For LaMnSbO (P4/nmm), we look for the pressure that gives an effective electron mass of 5.1 mₑ within 0.1 mₑ. The effective electron mass is calculated with r2SCAN, using the unnamed code. Only the following settings can be used in a run: 0, 2, 4 and 6 GPa.

Starting at 2 GPa, the calculation gives 3.7 mₑ. Too low. A single run does not say which way to change the setting, so the next run is at 6 GPa. It gives 5.1 mₑ. This is within the tolerance, so the search ends.